The pressure that brings the lattice parameter a of Al6AsP5 (P3m1) to 3.881 Å ± 0.002 Å is sought, using PBEsol in GPAW 26.7.0. Permitted settings for the runs are 0, 1, 2 and 3 GPa. Intermediate values are not available.

At 0 GPa, the result is 3.897 Å. Pressure usually shortens the lattice parameters. As the value is too high, 2 GPa is the next setting to try. It gives 3.868 Å. A linear estimate from the last two runs puts the target at about 1.1 GPa. The run at 1 GPa, the closest setting, gives 3.882 Å. This is close enough to 3.881 Å. The search is complete.